**Screening crystals that contain calcium for a particular density**

Among 10 crystals that contain calcium, the search is for a crystal with a density of 0.991 g/cm³, allowing 0.070 g/cm³. Each candidate's density is computed in turn with BLYP in VASP. The table below gives the known mean atomic mass of every candidate.

```
candidate	structure	mean atomic mass (u)
CsCaF3	cubic perovskite	46.00
CaH4	Pm-3m	8.82
CaS	rock salt	36.07
CaNi2	cubic Laves	52.49
CaBeBC	P3m1	17.98
Ca2MgN2	C2/m	26.49
CaF2	fluorite	26.02
CaO	rock salt	28.04
Ca3AsP	Pm-3m	45.23
CaCl2	rutile	36.99
```

In crystals that contain calcium, as earlier calculations show, a higher mean atomic mass mostly coincides with a higher density. The search takes this tendency as its guide.

The first calculation, for Ca3AsP, yields 2.394 g/cm³. Too high, then. Moving to a lower mean atomic mass leads to CaO (28.04 u), for which the calculation returns 3.209 g/cm³. With CaO, the value moved in the wrong direction, a reminder that the mean atomic mass is only a rough guide. The search proceeds. Since the value is too high, the next candidate should have a lower mean atomic mass. CaH4, with 8.82 u, gives 0.953 g/cm³. This is the crystal the search was meant to find, and it took three runs to reach it.